The question here is at which pressure the volume per atom of Rb2TaNbO6 (Pmm2) reaches 12.505 Å³, within 0.060 Å³, and we answer it with PBEsol calculations in GPAW. Because runs can only be done at 0, 5, 10 and 20 GPa, the question has to be settled at one of these settings.

The search begins at 0 GPa, where the value is 13.272 Å³.

Our current value is too high. Physics points the way here: pressure lowers the volume per atom. Following that, we moved to 10 GPa and obtained 12.476 Å³.

That is close enough to the target of 12.505 Å³, and no further runs are needed.